## Search over biaxial strain in the (10-10) plane for a set mean nearest-neighbour distance in Si5PbC6 (P3m1)

At what biaxial strain in the (10-10) plane does the mean nearest-neighbour distance of Si5PbC6 (P3m1) reach 1.9209 Å, within 0.0020 Å? Calculations with PBEsol in Quantum ESPRESSO answer this. Only -1.6, -0.8, 0, +0.8 and +1.6 % can be used as settings.

The search starts at 0 %. The result there is 1.9020 Å. So far the result is too low. Since stretching a crystal usually moves its atoms apart, the search moves to +0.8 %. The value there is 1.9118 Å. The next setting comes from a straight line through the last two runs, which gives about +1.54 %. The nearest available choice is +1.6 %. The run there gives 1.9220 Å. This lies close enough to the target of 1.9209 Å. The search stops after three runs.